**Selecting crystals that contain tin by band gap**

The band gap of 11 crystals that contain tin is calculated one by one with r2SCAN in VASP until one comes to 0.6 eV within 0.1 eV. The geometries were relaxed with PBE prior to these calculations. The candidates and their mean atomic masses, known in advance:

```
candidate   structure  mean atomic mass (u)
Si4SnC5            Cm                 29.11
SnSiO4          P-3m1                 35.13
LaSn2PbO6         R32                 67.95
Cu2AgSn          P3m1                 88.42
SrTi2SnO6       Fm-3m                 39.81
BaHf2SnO6      P4/mmm                 70.90
Tl2SnAs2S6        P-3                 79.06
Cd2SnO4          Imma                 58.22
Sn5SbAs6           Cm                 97.07
Ba2SnPbO6      P4/mmm                 69.66
SnSiO4           Pmma                 35.13
```

Within crystals that contain tin, earlier data link a higher mean atomic mass with a smaller band gap in most cases. This guides the choice, and the rule is not applied beyond crystals that contain tin.

1. The search begins with Si4SnC5, whose band gap comes out at 1.3 eV.
2. The next candidate, SrTi2SnO6, has a higher mean atomic mass of 39.81 u and gives 1.8 eV.
3. The result for SrTi2SnO6 moved away from the target, against the rule of thumb, so the mean atomic mass is not all that counts. The search continues. The next candidate, Cd2SnO4, has a higher mean atomic mass of 58.22 u and gives 0.6 eV.

This crystal is the one sought, and the search ends after three runs.